I want to find the biaxial strain in the (10-10) plane at which the volume per atom of CaCdF4 (R-3m) reaches 13.910 Å³, within 0.010 Å³, using PBE calculations in VASP. I can only run the calculations at 0, +0.75, +1.5 and +2.25 %.

The first run, at +2.25 %, gives 14.201 Å³. Result is too high. From physics, stretching a crystal usually gives it more volume. Next I ran +1.5 %, and it gave 14.101 Å³. The linear estimate from the last two runs is about +0.07 %. I used 0 %, the closest setting, and got 13.904 Å³. That matches 13.910 Å³ within tolerance. Done.